Finding the biaxial strain in the (001) plane at which WSeS (Cm) reaches a target volume per atom

Using PBE+D3(BJ) in VASP, we look for the biaxial strain in the (001) plane that brings the volume per atom of WSeS (Cm) to 19.3 Å³, within 0.1 Å³. We're limited here, because the only settings available for a run are -2, -1, 0, +1 and +2 %.

First we try −2 %. That gives 18.2 Å³. What we have so far is too low. Physics helps here: stretching a crystal usually gives it more volume. Following that, the next setting is 0 %, and it gives 18.7 Å³.

A straight line through the last two runs reaches the target at about +2.4 %. The nearest setting we can use is +2 %, and it gives 19.3 Å³. So we have hit the target of 19.3 Å³ within the tolerance, and it took three runs in total.